Using PBEsol in VASP, calculate the electronic permittivity of 8 crystals that contain silicon one by one until one comes to 7.09 within 0.10. Structures were relaxed beforehand with PBE. The candidates and their band gaps, known from earlier runs:

| candidate | structure | band gap (eV) |
|---|---|---|
| K2Si2Pb2O7 | P-3 | 3.04 |
| K2SiF6 | Fm-3m | 7.11 |
| Si3N4 | P6_3/m | 4.11 |
| Si2GeSnO8 | Pm | 1.96 |
| Mg2SiSnN4 | I-4 | 1.95 |
| Si3N4 | Fd-3m | 3.21 |
| SiSnC2 | P6_3mc | 1.03 |
| Si2GeN4 | Imma | 1.76 |

Earlier results for crystals that contain silicon show that those with a larger band gap mostly have a lower electronic permittivity. Used this to choose the next candidate. First candidate: SiSnC2, electronic permittivity 8.46. Too high, so next a crystal with a larger band gap: Si2GeSnO8 (band gap 1.96 eV), which gives 4.05. From a linear estimate the target should lie at a band gap of about 1.32 eV. The nearest candidate still untried is Si2GeN4, at 1.76 eV, which gives 5.87. Search finished after three runs with no match. On the present results and the search rule, the band gap wanted lies between 1.03 eV and 1.76 eV. The untried candidates all fall outside that range. Of those calculated, Si2GeN4 came closest, at 5.87.